We search 15 films with (001) faces that contain oxygen for one with an electron affinity of 0.9 eV, within 0.2 eV. One candidate at a time is calculated with revTPSS in VASP. All structures had first been relaxed with PBEsol. The properties were then calculated with another method.

Each candidate's band gap is known from earlier calculations. The values are:

```
candidate         crystal structure                    film  band gap (eV)
LiAlO2(001)                P4_12_12                  14.1 Å          4.064
ZnSn2O5(001)                   Cmcm                  10.3 Å          0.997
Ba2ZnO3(001)                   C2/c                  18.7 Å          2.636
MgZnO2(001)                       –  8 Å, Zn at the surface          1.456
SnO2(001)                    rutile                   4.8 Å          0.690
Ta3In3Se4O8(001)                  –  8 Å, Se at the surface          0.504
MgO(001)                          –  8 Å, Mg at the surface          3.796
GeO2(001)                    rutile                   5.8 Å          2.483
TaInO4(001)                       –   8 Å, O at the surface          2.804
Ba2HfO4(001)                 I4/mmm                   6.7 Å          2.807
TiO2(001)                  P4_2/mnm                   7.4 Å          1.711
ZrHfO4(001)                  P2_1/c                  10.7 Å          3.797
NaClO3(001)                  P2_1/m                   6.2 Å          5.685
SnSO(001)                     P2_13                  11.5 Å          1.200
HfO2(001)                    rutile                   6.4 Å          4.421
```

To decide which candidate to try, we use what is known about films with (001) faces that contain oxygen. Earlier results show that those with a larger band gap mostly have a smaller electron affinity.

The first calculation is for SnSO(001) and gives 5.1 eV. Too high. Following the rule of thumb, we pick HfO2(001), with a larger band gap of 4.421 eV. The result is 2.0 eV. Linear estimate from the last two results: band gap about 5.564 eV. The nearest remaining candidate, NaClO3(001) at 5.685 eV, gives 1.1 eV. The result lies within the tolerance around the target, which makes this crystal the answer to the search.